Finding the strain along [110] under uniaxial stress that gives Ti2Ga2GeSn (P4mm) a target uniaxial stress

We look for the strain along [110] under uniaxial stress that brings the uniaxial stress of Ti2Ga2GeSn (P4mm) to 1.61 GPa, with a tolerance of 0.20 GPa. Each run uses PBEsol in GPAW. Only the settings -1, -0.5, +0.5 and +1 % are available for runs.

You start at -1 % and obtain -1.75 GPa.

The current value is too low. From physics we know that more stretching needs more tensile stress, so -0.5 % is the sensible next choice. It yields -0.84 GPa.

A linear estimate from the last two runs points to about +0.85 %. You take the closest setting, +1 %, and get 1.51 GPa.

The value is within the tolerance, and the search ends after three runs.